Adjustment of the minimum optical phonon frequency of HfS2 (CdI2 type) by variation of the pressure

Sought is the pressure at which HfS2 (CdI2 type) has a minimum optical phonon frequency of 176.3 cm⁻¹ (within 1.0 cm⁻¹). Calculations with optB88-vdW in CP2K are used for this. Runs can be performed at the following settings only: 0, 2, 4 and 8 GPa.

First, 0 GPa is tried. This gives 146.7 cm⁻¹. Too low a value was returned by the first run, made at an extreme setting. This left settings on a single side, of which 2 GPa was taken next. It gave 154.7 cm⁻¹. The linear estimate from the last two runs is about 7.4 GPa. At 8 GPa, the closest setting available, 175.9 cm⁻¹ is obtained. The result lies close enough to the target, and no further runs are needed. In total, three runs were made.